Question: at which volume per atom does the pressure of Pb (diamond) come to 1.6 GPa, within 0.1 GPa? I answer it with HSE06 calculations in the unnamed code. I can only run the calculation at 39.859, 40.672, 41.486, 42.301 and 43.112 Å³.

Starting point 42.301 Å³. Result: 0.4 GPa. The value so far is too low. Since a smaller volume means a higher pressure, I moved to 41.486 Å³, which gave 1.0 GPa. The last two points, joined by a straight line, put the target near 40.67 Å³. Closest available: 40.672 Å³. It gives 1.6 GPa. That is within the tolerance, so I stop here.